Tuning the volume per atom of In2TlP3 (P3m1) through the strain along [1-100] under uniaxial stress

The aim of this part of the work was to locate the strain along [1-100] under uniaxial stress for which the volume per atom of In2TlP3 (P3m1) equals 26.134 Å³ within a tolerance of 0.030 Å³. The calculations were carried out with PBEsol in VASP 6.6.1. Since runs are possible only at 0, +1.5, +3 and +4.5 %, the answer is restricted to these values.

We began at 0 %, where the calculation yields 25.971 Å³.

It is known that stretching a crystal usually gives it more volume. As the current result was too low, this pointed to +1.5 % as the next setting, and the run there gave 26.135 Å³. This is close enough to the target of 26.134 Å³ to fall within the tolerance, which ended the search.